Finding the pressure that gives SrTi2PbO6 (P4/mmm) a chosen change in volume per atom

r2SCAN calculations in VASP are used to find the pressure at which the change in volume per atom of SrTi2PbO6 (P4/mmm) equals -5.502 % to within 0.200 %. Runs are available at 3, 6, 9 and 12 GPa and at no other settings.

Starting at 9 GPa, we get a result of -4.216 %. That is above the target. To learn which way to go we need a second point, and at 6 GPa the result is -2.916 %. A straight line through the last two runs reaches the target at about 12.0 GPa. The nearest available setting is 12 GPa, which gives -5.431 %. With this result inside the tolerance, we stop after three runs.